Here we search 12 crystals that contain selenium for a minimum direct gap of 0.54 eV, allowing 0.03 eV either way. Every calculation is a rev-vdW-DF2 run in VASP, made for one candidate before moving on.

We begin with the volume per atom of each candidate, known from previous calculations and set out below.

| candidate | volume per atom (Å³) |
|---|---|
| Mo2Te3Se (P2_1/m) | 24.638 |
| HfSn2Se4S2 (P3m1) | 24.703 |
| Ga2InTeSe2 (Cm) | 28.489 |
| Zr3Se2S4 (P3m1) | 23.298 |
| GaSe (R-3m) | 25.022 |
| Bi6Te7Se2 (C2/m) | 33.661 |
| Hf2SeS3 (P3m1) | 23.005 |
| GaAsP2Se6 (P2_1) | 24.689 |
| ZrSn2SeS5 (P3m1) | 23.348 |
| Ga3InSe3S (P3m1) | 25.243 |
| Ge4TeSe3 (Cmc2_1) | 24.893 |
| Sn2TeSe (C2/m) | 29.334 |

We are guided by earlier results for crystals that contain selenium: within this group, a larger volume per atom mostly goes with a smaller minimum direct gap. For the first candidate, Hf2SeS3, we obtain a minimum direct gap of 1.32 eV. Since the value is too high, we choose Sn2TeSe, with a larger volume per atom of 29.334 Å³, and obtain 0.33 eV. The straight line through the last pair of results reaches the target at a volume per atom of about 27.991 Å³. We therefore take Ga2InTeSe2, whose volume per atom is 28.489 Å³, and find 0.25 eV. The value for Ga2InTeSe2 lies further from the target than before. The volume per atom is evidently not all that counts, and we proceed. To bring the value up, we move to Ga3InSe3S, whose volume per atom of 25.243 Å³ is smaller. Its result is 0.46 eV. A linear estimate from the last two results points to a volume per atom of roughly 24.006 Å³. Among those not yet tried, Mo2Te3Se lies nearest with 24.638 Å³, and we obtain 0.88 eV. Too high, so a larger volume per atom is wanted. We take GaSe (25.022 Å³), which yields 0.54 eV. This is the crystal we were looking for, so the search ends here.